This example searches 11 crystals that contain oxygen for an effective hole mass of 1.83 mₑ, within 0.05 mₑ. Using ABINIT with LDA, we calculate the candidates one by one. Before these calculations, the structures had been relaxed with another method, PBE. Each candidate's minimum direct gap has been calculated before, and the values are summarised below.

| candidate | structure | minimum direct gap (eV) |
|---|---|---|
| ZrHfPb2O6 | P4mm | 2.31 |
| NaLiNb2O4 | P-3m1 | 1.58 |
| LiYSO | P3m1 | 2.35 |
| RbBiO2 | R-3m | 1.55 |
| TiSiO4 | Cmmm | 1.00 |
| LiYSeO | P3m1 | 1.58 |
| NaLiV2O4 | P-3m1 | 1.17 |
| PbTiO3 | cubic perovskite | 1.64 |
| TiSiO4 | P-42_1m | 1.49 |
| NaLiTa2O4 | P-3m1 | 1.60 |
| NaBiO2 | R-3m | 1.50 |

The choice is guided by earlier results for crystals that contain oxygen. In these, a larger minimum direct gap mostly comes with a smaller effective hole mass.

1. We begin with NaLiV2O4. Its effective hole mass comes out as 0.91 mₑ.
2. That is too low, so the next candidate should have a smaller minimum direct gap: TiSiO4 (Cmmm), at 1.00 eV. It gives 1.86 mₑ.

This matches the target within the tolerance, so this crystal is the one we were looking for.